Among 10 crystals that contain silicon, the aim is a longitudinal speed of sound of 8.208 km/s (tolerance 0.100 km/s). Candidates are calculated one by one using PET-OMat-S in UPET. For all candidates, the mean atomic mass is available beforehand:

| candidate | structure | mean atomic mass (u) |
|---|---|---|
| Si11Sn | Cm | 35.6 |
| Ti2Si3C5 | R3m | 24.0 |
| Ti3Co3Si2Ge | P-62m | 49.9 |
| VCo2SiGe | Cmcm | 53.9 |
| TiSi3Ge4 | P-43m | 52.8 |
| RuSi | P2_13 | 64.6 |
| Si5Sn3 | Pmm2 | 62.1 |
| Si13Ge | R3m | 31.3 |
| BeAl2SiP4 | I-42m | 26.9 |
| Pt4Si3Ge | P2_1 | 117.2 |

Among crystals that contain silicon, previous calculations indicate that those with a higher mean atomic mass tend to have a lower longitudinal speed of sound. The search uses this trend.

The first candidate is Ti2Si3C5, with a longitudinal speed of sound of 9.257 km/s. The result exceeds the target. We turn to Si11Sn, whose mean atomic mass is higher at 35.6 u, and obtain 7.450 km/s. A linear estimate from the last two results places the target near a mean atomic mass of 30.7 u. The closest remaining candidate, Si13Ge at 31.3 u, yields 8.050 km/s. Too low: the next candidate needs a lower mean atomic mass. BeAl2SiP4, at 26.9 u, yields 8.244 km/s. After four runs, BeAl2SiP4 satisfies the target with a value of 8.244 km/s.